The task is to find the pressure that brings the lattice parameter c of TiWO5 (I4mm) to 9.131 Å within 0.030 Å. To this end, calculations were performed with PET-MAD-S 1.6+D3(BJ) in UPET 0.3.1. Runs are possible at 0, 3, 6, 9 and 12 GPa and at no other settings.

The initial run was made at 3 GPa and produced 8.971 Å.

Because pressure usually shortens the lattice parameters, a value that is too low indicates which side of the range to pursue. The run at 0 GPa was chosen on that basis and yields 9.128 Å.

The result is within the tolerance, so no further runs are required.